10 crystals that contain sulfur. Looking for a band gap of 1.9 eV (within 0.1 eV). One calculation per candidate, DD-r2SCANH in the unnamed plane-wave code. Crystal structures: relaxed with rVV10 first. The values here were calculated on those.

Table of candidates with their known mean atomic mass:

```
candidate  structure  mean atomic mass (u)
Na2C2SN2O         Pm                    18
Au2C2SN2O         Pm                    62
Ag2C2SN2O         Pm                    39
HgS           P3_221                   116
ZnS           P6_222                    49
Zn2HgS3           P1                    71
AgCSN         P2_1/m                    41
Cu2C2SN2O         Pm                    28
ZnHg2S3           P1                    94
Zn5HgS6           P1                    60
```

We pick using a trend seen before in crystals that contain sulfur. Those with a higher mean atomic mass mostly have a smaller band gap. The trend is not assumed beyond crystals that contain sulfur.

Started with ZnS. Got 2.9 eV. The value is too high. With a higher mean atomic mass of 71 u, Zn2HgS3 is next and gives 1.9 eV. That matches the target of 1.9 eV. This is the crystal we looked for.